# Adjustment of strain along [001] under uniaxial stress to reach a target volume per atom in Si4GeC3 (Amm2)

To establish the strain along [001] under uniaxial stress that gives Si4GeC3 (Amm2) a volume per atom of 12.488 Å³, within 0.010 Å³, a series of r2SCAN calculations is run in VASP. Calculations are available only at -2, -1, 0, +1 and +2 %.

At +2 %, the starting point, the calculation gives 12.731 Å³. Stretching a crystal usually gives it more volume, as is known. As the value so far is too high, the search continues with 0 %, which produces 12.605 Å³.

A straight line through the two most recent results suggests the target near -1.9 %. The closest available setting is at -2 %, and there the value is 12.487 Å³. The result meets the target of 12.488 Å³ within the tolerance, so the search stops after three runs.